At which pressure does the density of AlIn2Sb2P (C2/m) reach 5.992 g/cm³, within 0.040 g/cm³? I answered this with PBE calculations in CP2K. The only settings available for runs are 0, 2, 4 and 6 GPa.

First run: 0 GPa, result 5.409 g/cm³. The result so far is too low. Since pressure raises the density, I moved to 2 GPa, which gives 5.731 g/cm³. By a straight line through the two latest results the target lies at about 3.6 GPa. At 4 GPa, the closest available, I get 5.986 g/cm³. That is within the tolerance, so the search ends here.

The table below lists every run from this page in the order they were done.

| pressure (GPa) | density (g/cm³) |
|---|---|
| 0 | 5.409 |
| 2 | 5.731 |
| 4 | 5.986 |